## Finding the biaxial strain in the (100) plane that gives RuSn2 (I4/mcm) the wanted in-plane stress

The goal is an in-plane stress of -2.3 GPa for RuSn2 (I4/mcm), with a tolerance of 0.4 GPa, and the setting we vary is the biaxial strain in the (100) plane. Each run is an r2SCAN calculation in the unnamed code. The set of possible runs is limited to -1.6, -0.8, +0.8 and +1.6 %.

At +1.6 %, the first calculation comes out at 3.6 GPa. The value so far is too high. We know that more stretching needs more tensile stress, so the next setting should lie on the side that corrects this. That points to +0.8 %, which gives 1.9 GPa.

That went the right way without reaching the target. Going further, to -0.8 %, gives -2.1 GPa. That meets the target of -2.3 GPa within the tolerance. The search took three runs in total.